**Which of the crystals that contain selenium reaches the wanted minimum direct gap**

Target: a minimum direct gap of 1.02 eV ± 0.04 eV, among 11 crystals that contain selenium. Each minimum direct gap is calculated individually with HSE06@PBE in GPAW. All calculations start from structures relaxed with r2SCAN+D3(BJ). For all candidates, the mean atomic mass is known in advance:

```json
[
  {"candidate": "SnSe2", "structure": "P6_3mc", "mean atomic mass (u)": 92},
  {"candidate": "GaIn3Se2S2", "structure": "Pm", "mean atomic mass (u)": 80},
  {"candidate": "Ga3In3Te2Se4", "structure": "Cm", "mean atomic mass (u)": 94},
  {"candidate": "In8Se5S3", "structure": "P3m1", "mean atomic mass (u)": 88},
  {"candidate": "Sb4Te3Se3", "structure": "Pm", "mean atomic mass (u)": 111},
  {"candidate": "Ga3In3Se4S2", "structure": "Cm", "mean atomic mass (u)": 78},
  {"candidate": "AuSbP2Se6", "structure": "C2", "mean atomic mass (u)": 85},
  {"candidate": "AlSe", "structure": "C2/m", "mean atomic mass (u)": 53},
  {"candidate": "HfSeS", "structure": "Cm", "mean atomic mass (u)": 97},
  {"candidate": "Ga2In6Te3Se5", "structure": "Pm", "mean atomic mass (u)": 100},
  {"candidate": "In4Se3S", "structure": "C2/m", "mean atomic mass (u)": 91}
]
```

In earlier results for crystals that contain selenium, the minimum direct gap is mostly smaller where the mean atomic mass is higher. The search relies on this within these crystals.

1. For HfSeS, the first candidate, the calculated minimum direct gap is 1.50 eV.
2. Too high. The next candidate, Sb4Te3Se3, has a higher mean atomic mass of 111 u and gives 0.61 eV.
3. Joining the last two results by a straight line gives a mean atomic mass of about 105 u. Ga2In6Te3Se5, with 100 u, is nearest among those left and yields 0.75 eV.

The search ends here without a match. The results so far and the search rule put the wanted crystal at a mean atomic mass between 97 u and 100 u, but none of the untried candidates falls in that range. The closest result was that of Ga2In6Te3Se5, at 0.75 eV.